Search among films that contain gallium for a target ionisation energy

Of 10 films that contain gallium, one was sought with an ionisation energy of 5.29 eV, within 0.04 eV. The ionisation energy was calculated candidate by candidate, using PBE+D3(BJ) in VASP. The calculations started from structures already relaxed with PBEsol. Known from previous calculations, the band gap of the candidates was as follows.

```
candidate           crystal structure   film  band gap (eV)
Ga3SbAs2(100)                   I-4m2  4.1 Å           0.96
Ga2In3As2P3(11-20)                R3m  8.2 Å           1.20
Al2GaP3(010)                     Imm2  5.8 Å           0.53
GaP(11-20)                   wurtzite  5.7 Å           1.09
Li2AlGaO4(010)                   C2/m  7.1 Å           2.69
GaCuSe2(110)                    I-42d  7.9 Å           1.12
GaInSbAs(11-20)                   R3m  6.5 Å           0.21
GaCuTeS(11-20)                    R3m  6.0 Å           0.30
AlGaInAs3(010)                   Imm2  8.2 Å           1.00
Ga2InSb2As(11-20)                P3m1  8.6 Å           0.73
```

For films that contain gallium, earlier results showed band gap and ionisation energy rising together: where the band gap was larger, the ionisation energy was mostly higher as well. The candidates were chosen accordingly.

The search began with Ga3SbAs2(100). Result: 4.82 eV. To bring the value up toward the target, a larger band gap was tried: Ga2In3As2P3(11-20), at 1.20 eV, which gave 5.10 eV. The last result was below the target. Next was Li2AlGaO4(010), chosen for its larger band gap of 2.69 eV, and it gave 5.78 eV. Stopped the search after three runs. The results and the search rule placed the band gap of the wanted crystal between 1.20 eV and 2.69 eV. No remaining candidate had a band gap in that range. The closest was Ga2In3As2P3(11-20), with 5.10 eV.